### Finding the pressure that gives Ba2SrO3 (P-3m1) a chosen lattice parameter c

At which pressure does the lattice parameter c of Ba2SrO3 (P-3m1) reach 9.423 Å, within 0.007 Å? Calculations with PBE in GPAW answer this. Runs are possible at 0, 1, 2, 3 and 4 GPa, and not at any setting in between.

At 0 GPa, the first run yields 9.498 Å.

Here the value is too high, and pressure usually shortens the lattice parameters. This points to 2 GPa as the next setting, which yields 9.419 Å.

This is within the tolerance of the target, so the search ends after two runs.

By interpolation between the runs, the setting for exactly 9.423 Å is about 1.90 GPa.